## What biaxial strain in the (001) plane gives Na2MgZnAs2 (P-4m2) the density we are after

To find the biaxial strain in the (001) plane at which Na2MgZnAs2 (P-4m2) has a density of 3.79 g/cm³ (within 0.01 g/cm³), I did a series of PBEsol runs with VASP. The set-up only allows runs at -2, -1, 0, +1 and +2 %, so I can't check any intermediate values.

A first calculation at 0 % came out at 3.73 g/cm³. Because stretching a crystal usually lowers its density, a value that is too low tells you which side of the range to search. I therefore went to -1 % and got 3.79 g/cm³. That falls within the tolerance, so no further runs were needed.